At which biaxial strain in the (100) plane does the volume per atom of KSbSe2 (P2/c) reach 32.63 Å³, within 0.10 Å³? Calculations with PBE in the unnamed code answer this. For this question the available settings are -4.5, -3, -1.5 and 0 %, and the answer must be drawn from among them.

The search starts at -1.5 %, where the calculation gives 33.97 Å³. It helps here to recall that stretching a crystal usually gives it more volume. The value obtained so far is too high, so the next run uses -3 %, on the side this indicates, and yields 33.32 Å³. By a linear estimate from the two latest runs the target lies at about -4.6 %, so the next run is made at -4.5 %, the nearest setting available. It gives 32.70 Å³. This is close enough to the target, and no further run is needed.